For Ti2BrN2Cl (Pmm2), we look for the biaxial strain in the (001) plane that gives a mean nearest-neighbour distance of 2.157 Å, to within 0.001 Å. Each run is a PBE+D3(BJ) calculation in GPAW. We can carry out runs at -1.5, -0.75, 0, +0.75 and +1.5 % and at no other settings.

The search opens with a run at +1.5 %, which gives 2.184 Å. So far the value is too high. Physics gives a clear hint here: stretching a crystal usually moves its atoms apart. Following that hint, we move to 0 % and obtain 2.176 Å.

Since we are closer but not yet there, the next run goes further, to -0.75 %. It gives 2.166 Å. By a straight-line estimate from the two latest runs, we need about -1.42 %. The closest setting is -1.5 %, which gives 2.156 Å. The search is finished, since this value is close enough to 2.157 Å. It took four runs.